Finding the biaxial strain in the (001) plane at which ZrTiPb2O6 (I4mm) reaches a target density

Calculations with PBE in SIESTA are used to find the biaxial strain in the (001) plane at which the density of ZrTiPb2O6 (I4mm) equals 7.765 g/cm³ within 0.002 g/cm³. Runs are restricted to -2.4, -1.6, -0.8 and 0 %, and the search is confined to these settings.

The first run, at -1.6 %, gives 7.665 g/cm³. That is too low, and one run does not show which way to go, so a second run follows at -0.8 %. It gives 7.759 g/cm³.

The step helped but fell short. Further on, at 0 %, the result is 7.764 g/cm³. Since the result is within the tolerance, the search ends.